## Search among crystals that contain zirconium for a target density

The aim was to find which of 11 crystals that contain zirconium had a density of 9.04 g/cm³, within 0.10 g/cm³. The density was calculated with mBEEF in VASP 6.6.1 for one candidate at a time. The following table gives the mean atomic mass of each candidate, which was known before the search began.

```
candidate	structure	mean atomic mass (u)
ZrHfRuN3	P3m1	69
ZrNbWC3	P3m1	67
ZrHfTiN3	P3m1	60
ZrSnO4	I4_1/a	46
Zr2TiNbN2	Amm2	59
Zr2TiTaN2	Amm2	73
MgZr2O5	Cmcm	36
ZrN	rock salt	53
Zr2TaSi2	P4/mbm	84
Zr3SnO8	I-42m	43
ZrRhAs	half-Heusler	90
```

Earlier results for crystals that contain zirconium showed that those with a higher mean atomic mass mostly had a higher density, and this guided the choice of candidates.

1. For Zr3SnO8, the first candidate, the calculated density was 6.27 g/cm³.
2. The value lay below the target, so the search moved to a higher mean atomic mass. For ZrHfRuN3, with 69 u, the calculation gave 10.51 g/cm³.
3. By a linear estimate from the two latest results, the target corresponds to a mean atomic mass of about 60 u. The closest remaining candidate, ZrHfTiN3 at 60 u, yielded 9.10 g/cm³.

This result identified the crystal that had been sought, after three runs.